The question was at which biaxial strain in the (0001) plane the minimum direct gap of Si3Ge3N8 (P31c) came to 5.427 eV, within 0.040 eV. This was answered by PBE0@PBE calculations in GPAW. Structures used here came from an earlier relaxation with r2SCAN. The runs were limited to 0, +1, +2 and +3 %. No other settings were possible.

Run 1 was made at 0 % and gave 5.938 eV.
The result of the first run, made at an end of the range of settings, was too high. That left only the settings on one side. +2 % was tried next and gave 5.429 eV.
That met the target within the tolerance. The search was closed after two runs.